**Finding the pressure that gives Ti3NbCo12 (Cmmm) a chosen volume per atom**

Calculations with PET-OMAD-S in UPET are used to find the pressure at which Ti3NbCo12 (Cmmm) has a volume per atom of 10.975 Å³. A deviation of up to 0.020 Å³ is accepted. Runs can only be done at 0, 2.5, 5 and 10 GPa.

At 0 GPa, the first value is 11.089 Å³.

So far the result is too high. It is known that pressure lowers the volume per atom. This points to 2.5 GPa as the next setting, which gives 10.985 Å³.

This result is close enough to the target, so no further run is needed.